## A wanted band gap and where to find it among films that contain gallium

Using PBE in VASP 6.6.1, we calculate the band gap of 13 films that contain gallium one at a time until we find one that reaches 0.6 eV within 0.1 eV. Before starting, we list the mean nearest-neighbour distance of each candidate, which is known from earlier calculations.

| candidate | crystal structure | film | mean nearest-neighbour distance (Å) |
|---|---|---|---|
| Ga6AsP5(100) | C2 | 11.8 Å | 2.37 |
| AlGaIn2Sb4(010) | Cm | 9.1 Å | 2.73 |
| AlGa4Sb5(11-20) | R3m | 8.8 Å | 2.68 |
| AlGaWO6(100) | P-42_1m | 4.6 Å | 1.81 |
| GaN(10-10) | – | 11 Å, Ga at the surface | 1.91 |
| Al2GaInN4(010) | Cm | 6.5 Å | 1.88 |
| Al2Ga2PN3(11-20) | P3m1 | 8.3 Å | 1.94 |
| Ga2AsN(11-20) | P3m1 | 7.3 Å | 2.05 |
| Al3Ga2Sb3As2(010) | Cm | 4.3 Å | 2.52 |
| AlGaO3(100) | C2/m | 17.7 Å | 1.86 |
| Ga2Ni3Sb2(110) | C2/m | 10.9 Å | 2.42 |
| GaPd2(010) | Pnma | 4.1 Å | 2.55 |
| Ga3Sb2As(11-20) | P3m1 | 4.3 Å | 2.54 |

Among films that contain gallium, a larger mean nearest-neighbour distance has mostly gone together with a smaller band gap in earlier results. We use this trend to decide which candidate to try next.

The first candidate is Ga2Ni3Sb2(110), and the calculation gives a band gap of 0.0 eV. To raise the result, a candidate with a smaller mean nearest-neighbour distance is selected: Ga2AsN(11-20) (2.05 Å), giving 0.6 eV. That falls within the tolerance, so the search ends here with this crystal after two runs.